## Finding the pressure that gives Ba3WS6 (Fm-3m) a target band gap

The task is to find the pressure at which Ba3WS6 (Fm-3m) has a band gap of 1.05 eV, to within 0.01 eV. The calculations use B3LYP in VASP 6.6.1. Before these calculations, the structures had been relaxed with PBE, which is not the method used for the values here. The available settings are 0, 1.5, 3, 4.5 and 6 GPa, and no others can be used for a run.

Our first calculation is at 6 GPa. It gives 1.02 eV. With the first run at one end of the range giving too low a value, the search can only continue toward the other end. The next step is 3 GPa, which yields 1.07 eV. The linear estimate from the two latest results is about 4.2 GPa. The closest setting to that is 4.5 GPa, which gives 1.05 eV. This matches the target of 1.05 eV within the tolerance, so the search stops after three runs.